**The biaxial strain in the (001) plane at which Al2Ga3InN6 (Cm) reaches a desired mean nearest-neighbour distance**

At which biaxial strain in the (001) plane does the mean nearest-neighbour distance of Al2Ga3InN6 (Cm) reach 1.948 Å, within 0.001 Å? Calculations with PBE in VASP 6.6.1 answer this. Each candidate setting must come from this list: -0.5, 0, +0.5 and +1 %.

We start at 0 % and obtain 1.945 Å.

The value so far is too low. Since stretching a crystal usually moves its atoms apart, the next run moves to +0.5 %, which gives 1.948 Å. This result lies close enough to the target of 1.948 Å, and the search ends after two runs.